Search among 11 crystals of two elements for a density of 4.18 g/cm³ (tolerance 0.40 g/cm³). Each candidate run separately, PBE in the unnamed code.

Mean atomic mass of each candidate, already known:

| candidate | structure | mean atomic mass (u) |
|---|---|---|
| Ag2Rh | P6_3/mmc | 106 |
| Si2C | rutile | 23 |
| Ta3Cr | Cu3Au type | 149 |
| SiGe | CsCl type | 50 |
| SrTe7 | R-3m | 123 |
| Mo2Sn | rutile | 104 |
| K3Cl2 | R-3c | 38 |
| Al3H2 | P-62m | 17 |
| HfSi | zinc blende | 103 |
| ZnSb3 | Fm-3m | 108 |
| Ga2O3 | Cc | 37 |

Guide for the search: in earlier results for crystals of two elements, density mostly rises with mean atomic mass, a higher mean atomic mass going with a higher density.

1. The first candidate, Ag2Rh, gives 10.75 g/cm³.
2. Above target. The next candidate, Si2C, has a lower mean atomic mass of 23 u and returns 3.09 g/cm³.
3. A line through the last two points gives mean atomic mass near 35 u. Ga2O3, at 37 u, is nearest. Result 4.28 g/cm³.

This crystal fits. No further candidates checked.